# Finding a target minimum direct gap among crystals with the rock-salt structure

The aim is to find, among 10 crystals with the rock-salt structure, one with a minimum direct gap of 4.551 eV (tolerance 0.100 eV). Each candidate is calculated in turn with LDA in FLEUR. The structures had been relaxed with PBE beforehand. The table lists the candidates and their mean atomic mass, which is known in advance.

| candidate | mean atomic mass (u) |
|---|---|
| NaCl | 29 |
| SrO | 52 |
| LiI | 67 |
| RbF | 52 |
| KCl | 37 |
| AgBr | 94 |
| BaS | 85 |
| CsCl | 84 |
| RbCl | 60 |
| MgTe | 76 |

The choice is guided by earlier results for crystals with the rock-salt structure, where a higher mean atomic mass mostly came with a smaller minimum direct gap.

BaS first: 2.171 eV. Too low, so next a crystal with a lower mean atomic mass: SrO (52 u), which gives 3.272 eV. The result is too low. NaCl, whose mean atomic mass is 29 u and so lower, gives 4.604 eV. NaCl meets the target with 4.604 eV, after three runs.